Target: a density of states near the Fermi level of 1.33 states/eV per atom for CoNi (Pmmn), within 0.02 states/eV per atom. The setting to vary is the thickness of a film with (001) faces. All runs use PBEsol in GPAW 26.7.0. The search is limited to 4.3, 8.5, 12.8 and 17.1 Å. Runs cannot be made at any other setting.

The search starts at 4.3 Å. The result is 1.59 states/eV per atom.

No setting lies past the one used first. That first value was too high. The search can therefore move in one direction only. It moves to 8.5 Å, which gives 1.32 states/eV per atom. This is within the tolerance. The search ends.